Screening crystals of three elements for a target effective hole mass

Calculations with PBEsol in the unnamed code are used to identify which of 9 crystals of three elements has an effective hole mass of 1.739 mₑ, within 0.090 mₑ. The candidates are treated one at a time.

Earlier calculations provide the band gap for each candidate, as given in the following table.

| candidate | structure | band gap (eV) |
|---|---|---|
| Lu2SO2 | Ima2 | 2.20 |
| SrMgO4 | P2_1/c | 2.70 |
| Y2ReO5 | P4/n | 0.81 |
| Pb2TeS | Pm | 0.40 |
| Ba4SrO5 | I4/m | 1.98 |
| Si3GeO8 | C2 | 4.76 |
| NbAgN2 | R-3m | 0.63 |
| YScO3 | Pmn2_1 | 2.17 |
| SiPb6O8 | F-43m | 2.11 |

Within crystals of three elements, earlier results show a larger effective hole mass mostly accompanying a larger band gap, which guides the selection. A first calculation for NbAgN2 yields 0.276 mₑ. The result lies below the target. Moving to a larger band gap, the next candidate is SrMgO4, at 2.70 eV, and it gives 2.541 mₑ. A straight line through the last two results puts the target at a band gap of about 1.97 eV. Ba4SrO5 comes nearest among those left, at 1.98 eV. It gives 0.943 mₑ. A straight line through the last two results puts the target at a band gap of about 2.34 eV. Of those left, Lu2SO2 comes nearest (2.20 eV), and it gives 1.771 mₑ. Having reached the target after four runs, the search ends with this crystal.